# A search over crystals that contain indium for a target band gap

The goal is a band gap of 1.56 eV, within 0.10 eV. The candidates are 16 crystals that contain indium. We compute them one by one using r2SCAN in the unnamed code. All structures had already been relaxed with PBEsol. The values here were calculated on those structures. Each candidate comes with a known mean atomic mass. The table shows these values.

```
candidate    structure  mean atomic mass (u)
Sc3Al2InN6        C2/m                    32
InAuPd2Sn2       P-3m1                   127
InPd4            P-6m2                   108
Ti2InC        P6_3/mmc                    56
In3Ni         P6_3/mmc                   101
Al3In2P5          Imm2                    47
Al2In4As3P3         Cm                    69
Sc2In4O9            Cm                    46
Sc5InO9             Cm                    32
BeInN             Cmce                    46
In2C3N6           R-3c                    32
GaInSbAs          P3m1                    95
InAgSn            Amm2                   114
AlGa2In2As5        R3m                    77
GaInC3N6           R3c                    28
In7SbAs6           R3m                    98
```

For crystals that contain indium, a higher mean atomic mass mostly goes with a smaller band gap. That is what earlier results show. So it guides which candidate we pick.

Take Sc2In4O9 first. It gives 2.43 eV.

Above target. We go to Al2In4As3P3, with its higher mean atomic mass of 69 u, and get 1.26 eV.

A linear estimate from the last two points says the mean atomic mass should be about 63 u. The closest remaining candidate is Ti2InC, with 56 u. Its result is 0.00 eV.

That is a step back. Ti2InC moved away from the target, against the trend. So the mean atomic mass alone does not decide it. We fell short. So we pick Al3In2P5, which has a lower mean atomic mass of 47 u. The result is 1.57 eV.

This meets 1.56 eV within the tolerance. So the search has found its crystal.